In this example, the question is at which pressure the band gap of GeSn2N4 (I-42d) reaches 0.963 eV, within 0.050 eV. To answer it, we run calculations with PBE in the unnamed plane-wave code. You cannot pick any value you like here. Runs are possible at 0, 4, 8 and 16 GPa, and at no other settings.

To begin, a run at 0 GPa yields 0.340 eV. The first run already used a setting at the end of the range, and its value came out too low. That leaves only the settings on one side of it, so the next run uses 4 GPa. It gives 0.647 eV.

A straight line through the last two runs reaches the target at about 8.1 GPa. The nearest available setting is 8 GPa, which gives 0.939 eV. Since this lies within the tolerance, no further runs are needed.